Which of 16 films that contain selenium has an ionisation energy of 6.900 eV, within 0.070 eV? We calculate the ionisation energy one candidate at a time with HSE06 in VASP 6.6.1. The crystal structures had been relaxed with PBEsol before these calculations.

The table lists the band gap for each candidate, taken from earlier calculations.

| candidate | crystal structure | film | band gap (eV) |
|---|---|---|---|
| Pb4Se3S(110) | P4/mmm | 9.1 Å | 1.26 |
| ZnSe(110) | zinc blende | 8.0 Å | 3.04 |
| Ge3Se2O4(101) | – | 7 Å, Se at the surface | 1.44 |
| ZrSe2(100) | P2_1/c | 12.8 Å | 0.96 |
| Ge2SnTe2Se(010) | Cm | 6.3 Å | 0.60 |
| GeSnTeSe(010) | Cm | 10.4 Å | 0.83 |
| ZnHgSeS(11-20) | P3m1 | 4.0 Å | 3.08 |
| Ge2SnSe3(11-20) | P3m1 | 4.0 Å | 1.55 |
| Sn2PbSe3(11-20) | P-3m1 | 4.2 Å | 1.76 |
| Sb4Te3Se3(010) | C2/m | 4.2 Å | 2.09 |
| ZnHgSe2(10-10) | P6_3mc | 10.8 Å | 1.30 |
| BeSe(110) | zinc blende | 3.6 Å | 4.41 |
| Cd2HgSeS2(11-20) | P3m1 | 6.3 Å | 2.28 |
| Ge3Sn2Te3Se2(010) | Cm | 8.3 Å | 1.00 |
| CdHgSeS(11-20) | R3m | 8.5 Å | 1.91 |
| PbSe(110) | rock salt | 8.6 Å | 1.63 |

In earlier results for films that contain selenium, the band gap and the ionisation energy mostly rose together, with a larger band gap matching a higher ionisation energy. This informs which candidate comes next.

We begin with Sn2PbSe3(11-20), which gives 5.061 eV. Too low. The next choice is BeSe(110), whose band gap of 4.41 eV is larger, and its result is 6.942 eV. This crystal falls within the tolerance and is therefore the match. The search took two runs.